For LuYO3 (P3m1), we searched for the biaxial strain in the (0001) plane yielding a band gap of 4.041 eV within 0.007 eV, with each run calculated at the PBE level in GPAW 26.7.0. Runs can be carried out only at -3, -1.5, 0, +1.5 and +3 %, with no intermediate settings.

A first calculation at +1.5 % gives a value of 4.054 eV. Being too high, this value called for a second run to establish the direction, and at +3 % we find 4.020 eV. No available setting reproduces 4.041 eV within the tolerance. The results for the neighbouring settings +1.5 % and +3 % enclose the target, and the one for +1.5 %, 4.054 eV, comes closest. Interpolating linearly between them places the target at about +2.1 %.